Finding the biaxial strain in the (10-10) plane that gives La2CdAu4Ge (R-3m) the wanted volume per atom

Let's find which biaxial strain in the (10-10) plane brings the volume per atom of La2CdAu4Ge (R-3m) to 23.643 Å³, within 0.020 Å³. The calculations use PET-OMat-S in UPET 0.3.1. The set of possible runs is limited to 0, +0.8, +1.6 and +2.4 %.

So first we try 0 %. That gives 23.523 Å³. The current value is too low. It is known that stretching a crystal usually gives it more volume. Following that, the next setting is +1.6 %, with a result of 23.792 Å³.

A straight line through the last two results hits the target at roughly +0.71 %. The nearest setting to that is +0.8 %, which gives 23.655 Å³. That meets the target: at +0.8 % we get 23.655 Å³, after three runs in total.